A target mean nearest-neighbour distance of 1.811 Å, with a tolerance of 0.001 Å, is set for TiSiO4 (Cmmm). The required biaxial strain in the (001) plane is located by calculations with PBEsol in VASP. Runs are possible only at the following settings: -1.5, -0.75, 0, +0.75 and +1.5 %.

The search is started at -0.75 %, where 1.818 Å is obtained. Because stretching a crystal usually moves its atoms apart, and the value so far is too high, the search was moved to -1.5 %. A value of 1.811 Å was found. This is within the tolerance, and the search ends after two runs.